Finding a crystal with a given band gap among crystals that contain sodium

In this example we search among 13 crystals that contain sodium. The goal is a band gap of 3.79 eV, within 0.30 eV. We run HSE06@PBE calculations in GPAW 26.7.0, one candidate after another. The crystal structures were relaxed before these calculations. This was done with another method, PBEsol.

Before starting, look at the mean atomic mass. The table gives it for all candidates.

| candidate | structure | mean atomic mass (u) |
|---|---|---|
| NaClO4 | Cmcm | 20 |
| NaSr2IO6 | Fm-3m | 42 |
| NaBiS2 | Cccm | 74 |
| Na4Cl3F | Pm-3m | 27 |
| Na2H2SO | Pm | 16 |
| RbNaTa2O6 | Amm2 | 57 |
| NaTaO3 | Pnma | 50 |
| KNaGeF6 | F-43m | 28 |
| NaCdP | P6_3mc | 55 |
| Na2SnPbI6 | P4/mmm | 113 |
| CsKNaAlH6 | F-43m | 23 |
| Na3AsS4 | P-42_1c | 34 |
| NaBiSe2 | R3m | 97 |

For crystals that contain sodium, a higher mean atomic mass mostly goes with a smaller band gap. Earlier results show this. It helps us pick the next candidate.

1. The first candidate is NaTaO3. Its band gap comes out as 4.51 eV.
2. The value lies above the target. The next candidate should have a higher mean atomic mass. RbNaTa2O6 has 57 u, and it gives 3.93 eV.

This crystal fits. The search is over.